**Search for a target band gap among crystals that contain nitrogen**

I go through 13 crystals that contain nitrogen one by one, calculating the band gap with PBEsol in FLEUR, until one is within 0.09 eV of 2.33 eV. The structures were relaxed beforehand with PBE, not with the method used here. For all candidates the mean atomic mass is known beforehand, as listed here:

```
candidate   structure  mean atomic mass (u)
Si3N4          P6_3/m                  20.0
Li6Br3N          I4/m                  29.5
AlGa5N6          P31m                  38.3
NbN          wurtzite                  53.5
Hf4Ru2BN        P-3m1                 117.6
Si5GeN8          R-3m                  23.2
Ti4Mo2CN        P-3m1                  51.2
Zr2Nb4C3N3       P3m1                  52.7
TaV2MoCN3        P3m1                  54.1
TaNbN2           Imm2                  75.5
YSc2InN4          R3m                  43.7
ScAlInN3        P-3m1                  38.1
Y2Sc3InN6          Cm                  42.6
```

Earlier results for crystals that contain nitrogen show that those with a higher mean atomic mass mostly have a smaller band gap. I use this to choose the next candidate.

Run 1 is Y2Sc3InN6, giving 0.55 eV. That is below the target. I move to a lower mean atomic mass and take Si3N4 (20.0 u), which gives 4.12 eV. Drawing a straight line through the last two points, I expect the target near a mean atomic mass of 31.3 u. I take Li6Br3N (29.5 u) and get 2.12 eV. The linear estimate from the last two results is a mean atomic mass of roughly 28.5 u. The closest remaining candidate is Si5GeN8, at 23.2 u. Result: 2.27 eV. It matches 2.33 eV within the tolerance, so this is the crystal I wanted.